Adjusting the biaxial strain in the (010) plane to reach a required strain normal to the plane of RhRu11 (Amm2)

At which biaxial strain in the (010) plane does the strain normal to the plane of RhRu11 (Amm2) come to -1.223 %, within 0.200 %? This was determined from PET-OMat-S calculations in UPET 0.3.1. Only a fixed set of settings can be used for the runs, namely -2.4, -1.2, +1.2 and +2.4 %.

A first calculation was made at -1.2 %, giving 0.776 %.

The value so far is too high. Since a crystal that is stretched in a plane usually gets thinner across it, the next run uses +2.4 %, which gives -1.314 %. The target of -1.223 % is thus met within tolerance, and the search stops here.